# Which of the crystals that contain tin has the wanted maximum zone-centre phonon frequency without LO shift

Using MACE with MACE-MPA-0, the maximum zone-centre phonon frequency without LO shift is calculated for one of 12 crystals that contain tin after another, until one comes within 30.00 cm⁻¹ of 677.49 cm⁻¹. The mean atomic mass of each candidate is already known and listed below.

```
candidate           mean atomic mass (u)
AlCu3Ag3Sn (Pm)                    82.49
BaZrTiSnO6 (F-43m)                 49.11
Sn2Pb2Te3Se (Pmmm)                139.20
HfSnO4 (P-4m2)                     60.20
GeSn2Pb3 (Cm)                     155.27
Zr2SnPb3O9 (Cmmm)                  71.12
Si3Ge2Sn3C4 (Cm)                   52.81
SnTeO5 (Pnma)                      46.62
BaZr2SnO6 (Cmcm)                   53.45
In3Pd8Sn (P-6m2)                  109.54
MoSn2 (P6_422)                    111.12
AgPdSn8 (C222)                    116.40
```

The choice here is guided by earlier results for crystals that contain tin, where a higher mean atomic mass has mostly come with a lower maximum zone-centre phonon frequency without LO shift.

First up is AlCu3Ag3Sn, with a result of 236.25 cm⁻¹.

To bring the value up, a crystal with a lower mean atomic mass is needed. BaZrTiSnO6, with a mean atomic mass of 49.11 u, gives 772.69 cm⁻¹.

The last two results, joined by a straight line, suggest a mean atomic mass of about 55.03 u. Next is therefore BaZr2SnO6, at 53.45 u, the nearest remaining candidate, giving 735.70 cm⁻¹.

Too high. Moving to a higher mean atomic mass, the next choice is HfSnO4 (60.20 u), which yields 669.09 cm⁻¹.

That is close enough to 677.49 cm⁻¹, which makes this the crystal the search was after.